revPBE+D3(BJ) calculations in CP2K, one candidate at a time, seek a Debye temperature of 139.4 K (within 10.0 K) among 9 crystals of four elements.

Values of volume per atom for the candidates, taken from earlier calculations:

```
candidate           volume per atom (Å³)
Cd2HgTe2Se (I-4m2)                  32.4
Mg2GeSnO6 (R3)                      10.7
Zn2Hg2SeS3 (P3m1)                   23.0
SrHgPBr (Pmm2)                      28.5
Zn2Cd3SeS4 (R3m)                    23.2
Cd3Hg2SeS4 (R3m)                    26.0
Si3Ge2PbC2 (P3m1)                   17.2
Cd2HgSe2S (I-4m2)                   27.5
Si3Ge2SnC2 (P3m1)                   16.7
```

Earlier results for crystals of four elements show that a larger volume per atom mostly goes with a lower Debye temperature. This guides the choice among the candidates. The first candidate is Mg2GeSnO6, with a Debye temperature of 617.6 K. Since the value is too high, the search moves to a larger volume per atom: SrHgPBr (28.5 Å³), giving 146.0 K. This crystal meets the target 139.4 K within the tolerance and ends the search after two runs.